**Worked example: finding the biaxial strain in the (001) plane at which WSiGe (I4mm) reaches a chosen mean nearest-neighbour distance**

We want the biaxial strain in the (001) plane that brings the mean nearest-neighbour distance of WSiGe (I4mm) to 2.6238 Å, with a tolerance of 0.0020 Å. To find it, we run calculations with PBEsol in Quantum ESPRESSO at several settings. Keep in mind that results can be obtained for -3, -2, -1 and 0 % only, so those are the settings we can check.

As a starting point we take -1 %, which gives 2.6190 Å.
With the result too low, we use a piece of physics: stretching a crystal usually moves its atoms apart. That puts the next setting at 0 %, and the calculation gives 2.6251 Å.
That is close enough to the target of 2.6238 Å, and we can stop.
An interpolation between the runs shows that exactly 2.6238 Å would come at about -0.21 %.